Using rSCAN in VASP, we look for the strain along [11-20] under uniaxial stress at which AlN (wurtzite) reaches a volume per atom of 10.217 Å³, allowing a deviation of 0.006 Å³. It is worth keeping in mind that the runs are limited to a fixed set of settings, namely -2.25, -1.5, -0.75 and 0 %.

At 0 %, the starting point, the result is 10.342 Å³.

As stretching a crystal usually gives it more volume, and the present value is too high, the search moves towards -1.5 %. With this setting we obtain 10.261 Å³.

A linear estimate based on the last two runs places the target at roughly -2.31 %. At -2.25 %, the closest setting we can use, the result is 10.216 Å³.

The result therefore meets the target of 10.217 Å³ within the tolerance, and we end the search.

All of the runs discussed so far are collected in the following table in the order they were carried out.

| strain (%) | volume per atom (Å³) |
|---|---|
| 0 | 10.342 |
| -1.5 | 10.261 |
| -2.25 | 10.216 |